Search among crystals of space group Cm for a specified band gap

The aim is to identify, among 11 crystals of space group Cm, one whose band gap equals 1.426 eV within 0.100 eV. Each candidate is calculated separately in CP2K using PBE+D3(BJ). Relaxation of the crystal structures had been carried out beforehand with PBE. The mean atomic mass of each candidate is already known and is listed below.

<table>
<tr><th>candidate</th><th>mean atomic mass (u)</th></tr>
<tr><td>AlGaO3</td><td>29</td></tr>
<tr><td>Ga5AsPN3</td><td>50</td></tr>
<tr><td>AlIn3B2P6</td><td>48</td></tr>
<tr><td>Ga2In3As5</td><td>86</td></tr>
<tr><td>BaSrAlGa7</td><td>74</td></tr>
<tr><td>Al2SiSnO7</td><td>28</td></tr>
<tr><td>AlGaSbAs</td><td>73</td></tr>
<tr><td>Al8GaInP10</td><td>36</td></tr>
<tr><td>AlGaSbP</td><td>62</td></tr>
<tr><td>AlGaSbN</td><td>58</td></tr>
<tr><td>Al5GaP6</td><td>33</td></tr>
</table>

In earlier results for crystals of space group Cm, those with a higher mean atomic mass have, for the most part, a smaller band gap. The selection of candidates takes this into account. The first candidate is AlGaSbN, whose band gap comes out as 0.000 eV. This lies below the target. With its lower mean atomic mass of 33 u, Al5GaP6 is calculated next and gives 1.888 eV. The straight line defined by the last two results meets the target at a mean atomic mass of approximately 39 u. The next calculation is therefore for Al8GaInP10, whose mean atomic mass of 36 u is the closest available, and it gives 1.556 eV. That is too high, so the next candidate has a higher mean atomic mass: AlIn3B2P6, at 48 u. It gives 0.442 eV. After four runs, the search is closed without a result. The rule used to select candidates, taken together with the values already computed, places the required mean atomic mass between 36 u and 48 u. No untried candidate lies in this range. Of the crystals examined, Al8GaInP10 came nearest, with 1.556 eV.